A search among crystals that contain molybdenum for a given volume per atom

This search looks among 15 crystals that contain molybdenum for one with a volume per atom of 13.381 Å³, within 0.200 Å³. Candidates are calculated one by one with PET-MAD-S 1.6 in UPET.

All candidates have a known mean atomic mass. The table gives these values.

| candidate | structure | mean atomic mass (u) |
|---|---|---|
| Ti2MoCN2 | I4/mmm | 38.6 |
| W2Mo3N5 | P-6m2 | 72.6 |
| HfTiMo2C4 | C2/m | 58.3 |
| MoSi2 | I4/mmm | 50.7 |
| WMo3N4 | Fmm2 | 66.0 |
| Ru9Mo | P-6m2 | 100.6 |
| Mo2Si3Ge | Amm2 | 58.1 |
| MoGeC2 | P3m1 | 48.2 |
| La2TiMoN4 | P-6m2 | 59.7 |
| TiMoN2 | C2/m | 43.0 |
| HfNb2Mo3N6 | P3m1 | 61.3 |
| TaMoSiC | R3m | 79.2 |
| WMoAs2P2 | Cm | 81.9 |
| Al3Mo | I4/mmm | 44.2 |
| VMoC2 | P4/mmm | 42.7 |

We choose candidates using a trend in earlier results for crystals that contain molybdenum. In these, the volume per atom is mostly larger when the mean atomic mass is higher. The first candidate is WMoAs2P2. Its volume per atom comes out at 16.049 Å³. The value exceeds the target. La2TiMoN4, whose mean atomic mass is lower at 59.7 u, is calculated next. It gives 12.883 Å³. A linear estimate from the last two results gives a mean atomic mass of about 63.2 u. The closest remaining candidate is HfNb2Mo3N6, at 61.3 u. It gives 10.602 Å³. The result for HfNb2Mo3N6 moved away from the target, against the rule of thumb. So the mean atomic mass is not all that counts. The search goes on. Since the value is too low, we move to a higher mean atomic mass. The candidate is TaMoSiC (79.2 u), which gives 13.340 Å³. This is the crystal we were looking for. No more candidates are needed.